For LiLaTiO4 (P4/nmm), which biaxial strain in the (001) plane gives a band gap of 2.27 eV, within 0.01 eV? We answer this with calculations in SIESTA 5.4.2, using RPBE. The crystal structures had been relaxed beforehand with another method, PBE. Only the settings -2.25, -1.5, -0.75 and 0 % are available for calculation.

We begin at 0 %, which gives 2.34 eV.

With the first setting already at the limit of the range and its result too high, every remaining candidate lies on one side. Next in line is −1.5 %, with a result of 2.27 eV.

This is within the tolerance of the target, and the search is complete.